## Finding a target density among crystals of space group Pm

We search 16 crystals of space group Pm for a density of 9.04 g/cm³, within 0.20 g/cm³, calculating one candidate at a time with PBE+D3(BJ) in GPAW. For each candidate, the table gives the known mean atomic mass.

| candidate | mean atomic mass (u) |
|---|---|
| Mo2SeS3 | 61.2 |
| TaW3Se6S2 | 105.9 |
| Li2PH2Cl | 13.7 |
| NbVSe5 | 77.0 |
| Hf3TaSe5S3 | 100.6 |
| Sn2Se3S | 84.4 |
| AlGa3In4Se4S4 | 71.2 |
| W2Mo2Te7Se | 127.6 |
| Mg2CdHgI8 | 114.7 |
| W2Mo2Te7S | 123.7 |
| W2Mo2Te5SeS2 | 111.7 |
| TaWSe2S2 | 97.8 |
| ReWTe4 | 146.7 |
| ZnSnO2 | 54.0 |
| ZrHfTeSeS2 | 90.1 |
| TaPtAs2Br2 | 114.3 |

Among crystals of space group Pm, a higher mean atomic mass mostly goes with a higher density, according to earlier results. This guides our next pick.

1. Our first choice, AlGa3In4Se4S4, yields 4.68 g/cm³.
2. That is too low, so we turn to a crystal with a higher mean atomic mass: W2Mo2Te7Se, with 127.6 u. It gives 8.89 g/cm³.

So this is the crystal we want. The search takes two runs in total.